# Finding the biaxial strain in the (0001) plane that gives NbWTeSe3 (P3m1) a chosen volume per atom

This section searches for the biaxial strain in the (0001) plane that brings the volume per atom of NbWTeSe3 (P3m1) to 22.5 Å³, to within 0.1 Å³, using PBE+D3(BJ) calculations in GPAW. Runs are possible at -3, -1.5, 0, +1.5 and +3 %, and not at any setting in between.

Starting at 0 %, the calculation gives 21.5 Å³. It is known that stretching a crystal usually gives it more volume. As the value obtained so far is too low, the search moves to +1.5 %, and the result there is 22.0 Å³. Drawing a straight line through the two latest points puts the target at roughly +3.0 %. At +3 %, the nearest available setting, the result is 22.5 Å³. The target, 22.5 Å³, is reached within the tolerance, so the search ends.